### Finding the strain along [110] under uniaxial stress that gives KTaO3 (cubic perovskite) a chosen minimum direct gap

In this search, the setting that changes is the strain along [110] under uniaxial stress, and the goal is a minimum direct gap of 4.11 eV for KTaO3 (cubic perovskite), within 0.01 eV. All runs use mBJ in VASP 6.6.1. The crystal structures used here had been relaxed beforehand with a different method, r2SCAN. Only the following settings can be computed: 0, +0.5, +1 and +1.5 %.

The first run, at 0 %, gives 4.22 eV. The first run already used a setting at one end of the available range, and its result came out too high. That leaves only settings on one side to try, so the next run uses +0.5 %. It gives 4.19 eV. A straight line through the last two runs reaches the target at about +1.83 %. The nearest available setting is +1.5 %, which gives 4.11 eV. This result is within the tolerance, which brings the search to an end.